The goal is the biaxial strain in the (001) plane that brings the strain normal to the plane of HfSiC2 (P-4m2) to 1.6 %, within 0.2 %. We calculate with r2SCAN in VASP. Runs exist only at the following settings: -2, -1, +1 and +2 %.

A first run at -1 % returns 0.9 %.

So far the result is too low. Because a crystal that is stretched in a plane usually gets thinner across it, the next run uses -2 % and obtains 1.7 %.

This value falls within the tolerance of the target, so the search ends here after two runs.